For 11 crystals that contain scandium, the aim is to find one with a formation energy of -0.5191 eV/atom (tolerance 0.1000 eV/atom). The formation energy was obtained one candidate at a time, using LDA in CP2K. Values of mean nearest-neighbour distance known from earlier calculations are listed below for each candidate:

| candidate | mean nearest-neighbour distance (Å) |
|---|---|
| ScAl2GaO6 (P-3m1) | 1.884 |
| Sc2Sb2Te3S3 (Cm) | 2.668 |
| Y2ScCu3O6 (C2/m) | 1.898 |
| ScBN2 (R3m) | 1.688 |
| ScGa2B3As6 (P3m1) | 2.231 |
| ScInGe2Te5 (P-3m1) | 2.833 |
| ScAlO3 (R3c) | 1.893 |
| YScN2 (C2/m) | 2.270 |
| ScNiO3 (P4mm) | 1.879 |
| YScInN3 (I4mm) | 2.238 |
| ScGaGe2Te5 (R3m) | 2.785 |

Earlier results for crystals that contain scandium indicate that those with a larger mean nearest-neighbour distance mostly have a higher formation energy, and the choice was guided by this.

For YScInN3, taken as the first candidate, -1.4740 eV/atom is obtained.

As the result is below the target, Sc2Sb2Te3S3 was chosen next for its larger mean nearest-neighbour distance (2.668 Å). This gives -0.8546 eV/atom.

The value is too low. A candidate with a larger mean nearest-neighbour distance, ScGaGe2Te5 at 2.785 Å, was calculated next and yields -0.4232 eV/atom.

This crystal meets the tolerance and is the one that was looked for.